## Screening point defects in crystals that contain mercury by change in volume per atom

Which of 10 point defects in crystals that contain mercury has a change in volume per atom of -2.3 %, to within 0.1 %? The change in volume per atom is calculated for one candidate at a time, with PET-OMat-S in UPET. From previous calculations we already know the distance to the site's neighbours of each candidate. These values are collected in the following table.

| candidate | crystal structure | defect | mean distance to neighbours (Å) |
|---|---|---|---|
| HgTe | zinc blende | P-doped, cell of 32 atoms | 2.758 |
| Zn3HgTe2S2 | P3m1 | I-doped, cell of 48 atoms | 2.994 |
| MgHgS2 | P3m1 | 11.1% Ga | 2.331 |
| MgCd2Hg2Te5 | I-4m2 | Sb-doped, cell of 30 atoms | 2.766 |
| Hg3S2Cl2 | I2_13 | As-doped, cell of 28 atoms | 2.538 |
| Hg2SeS | P3m1 | P-doped, cell of 36 atoms | 2.477 |
| LaZnHg2 | Heusler | In-doped, cell of 32 atoms | 3.242 |
| CdHg2Te2Se | P3m1 | N-doped, cell of 24 atoms | 2.249 |
| HgS | wurtzite | Cu-doped, cell of 36 atoms | 2.325 |
| Cd3Hg2Te3Se2 | R3m | 11.1% P | 2.509 |

Previous work on point defects in crystals that contain mercury shows that a larger distance to the site's neighbours mostly comes with a larger change in volume per atom, which gives us a sensible order in which to try the candidates.

We start with MgHgS2 with 11.1% Ga. Its change in volume per atom is calculated to be -1.3 %. Since the value is too high, we try N-doped CdHg2Te2Se, whose distance to the site's neighbours is smaller at 2.249 Å. The result is -4.7 %. A linear estimate from the last two results suggests a distance to the site's neighbours of about 2.307 Å. Among those left, Cu-doped HgS is nearest, with 2.325 Å. Its result is -2.4 %. The target of -2.3 % is met within the tolerance, so this is the crystal we wanted.